## Locating a prescribed maximum zone-centre phonon frequency without LO shift among crystals of space group P3m1

The task is to identify, among 8 crystals of space group P3m1, one with a maximum zone-centre phonon frequency without LO shift of 202.5 cm⁻¹ within 20.0 cm⁻¹. Calculations with LDA in VASP 6.6.1 are carried out for one candidate at a time.

The candidates and their volumes per atom, as known from earlier calculations, are summarised below.

```
candidate   volume per atom (Å³)
ZrSi7C8                   10.841
Si7GeC8                   10.395
GaAuTe2                   29.467
AlGaIn4As6                25.737
LiBTe2                    22.117
SiGe                      20.930
ZnSnN2                    13.164
Co2NiGe2                  12.156
```

For crystals of space group P3m1, a larger volume per atom has mostly been accompanied by a lower maximum zone-centre phonon frequency without LO shift in earlier results. This relation is used to direct the search. The search started from Si7GeC8, for which the calculated maximum zone-centre phonon frequency without LO shift is 941.2 cm⁻¹. The last result is too high, so a crystal with a larger volume per atom was taken next: GaAuTe2, with a volume per atom of 29.467 Å³. It gave 209.2 cm⁻¹. As this agrees with the target of 202.5 cm⁻¹, the crystal in question is the one sought, found after two runs.